The task is to find, among 10 aluminium-doped crystals that contain germanium, a crystal with a change in volume per atom of 0.63 % within 0.04 %. We use HSE06 in the unnamed plane-wave code and treat the candidates one by one.

Previous calculations provide the distance to the site's neighbours of all candidates, and the following table summarizes them.

```
candidate   crystal structure                      defect  mean distance to neighbours (Å)
Si4GeC2                   R3m  Al-doped, cell of 42 atoms                           2.3165
CuIrGeS4                 Imma  Al-doped, cell of 28 atoms                           2.3935
Ti4Co7Ge6               Im-3m  Al-doped, cell of 34 atoms                           2.3940
Cu2GeSe3                 Imm2  Al-doped, cell of 30 atoms                           2.4159
Sc5Ge3               P6_3/mcm  Al-doped, cell of 32 atoms                           3.0034
CuGe2As3                   Cc  Al-doped, cell of 36 atoms                           2.4564
VMo4Si2Ge              I4/mcm  Al-doped, cell of 32 atoms                           2.6104
ZnGeSb2                 I-42d  Al-doped, cell of 32 atoms                           2.6879
Hf2Ge                  I4/mcm  Al-doped, cell of 24 atoms                           2.8033
Ti10Si3Ge3              P-62m  Al-doped, cell of 32 atoms                           2.7554
```

The choice of candidates draws on earlier results for aluminium-doped crystals that contain germanium: within this group, a larger change in volume per atom mostly accompanies a larger distance to the site's neighbours.

For Al-doped VMo4Si2Ge, our first candidate, the calculation yields 0.07 %.

The value lies below the target. We therefore choose Al-doped Hf2Ge, with a larger distance to the site's neighbours of 2.8033 Å, and obtain 0.64 %.

With this crystal the search reaches its goal. It takes two runs in all.